At which pressure does the lattice parameter b of TaNb2VO10 (Pm) come to 3.7757 Å, within 0.0040 Å? We answer this with PBE+U calculations in SIESTA. Runs are available at 0, 4, 8 and 12 GPa and at no other setting.

We start at 0 GPa and obtain 3.8026 Å. It is known that pressure usually shortens the lattice parameters. As the present result is too high, the search continues with 8 GPa and finds 3.7513 Å. The last two runs define a straight line that hits the target at about 4.2 GPa. We calculate at the nearest available setting, 4 GPa, which gives 3.7748 Å. This is within the tolerance, so the search ends.